Goal: find the pressure that brings the volume per atom of La2MgBiO6 (R-3) to 12.78 Å³, give or take 0.06 Å³. Method: PET-MAD-S 1.6, code: UPET. The setup allows runs at 0, 4, 8 and 12 GPa and at nothing in between.

At 0 GPa the result is 14.07 Å³. The current result is too high. It helps to recall that pressure lowers the volume per atom. Following that, we moved to 8 GPa, with a result of 13.14 Å³. The linear estimate from the two latest results is about 11.1 GPa. At 12 GPa, the nearest available setting, the result is 12.82 Å³. The result lies within the tolerance, and we stop the search at this point.